We searched for the pressure that brings the effective hole mass of CdGeSn2O4 (Cm) to 1.414 mₑ within 0.010 mₑ, calculating each setting with rev-vdW-DF2 in VASP 6.6.1. Calculations are available only at 0, 1.5, 3 and 4.5 GPa, so the answer is limited to these settings.

At 0 GPa, the starting point, the result is 1.647 mₑ. With the first run at an extreme setting giving too high a value, there was only one way to go, and 1.5 GPa was run next, giving 1.543 mₑ. By a linear estimate from the last two results the target lies near 3.4 GPa, so the next run was at 3 GPa, the closest available, giving 1.470 mₑ. A linear estimate from the last two runs points to about 4.2 GPa. We used 4.5 GPa, as near to this as possible, and found 1.419 mₑ. With 1.419 mₑ at 4.5 GPa, the target of 1.414 mₑ is met, and the search ends after four runs.